Finding the strain along [11-20] under uniaxial stress that gives Sc2GaInO6 (R3) the wanted mean nearest-neighbour distance

The aim of this search is the strain along [11-20] under uniaxial stress that brings the mean nearest-neighbour distance of Sc2GaInO6 (R3) to 2.027 Å within 0.001 Å. All runs use MACE-MPA-0 in MACE. I can only run calculations at the following settings: -2.25, -1.5, -0.75 and 0 %.

At 0 % I get 2.034 Å.

The value so far was too high. Since stretching a crystal usually moves its atoms apart, I moved to -1.5 %, on the side this points to, and obtained 2.027 Å.

Since this is within the tolerance, no further runs were needed.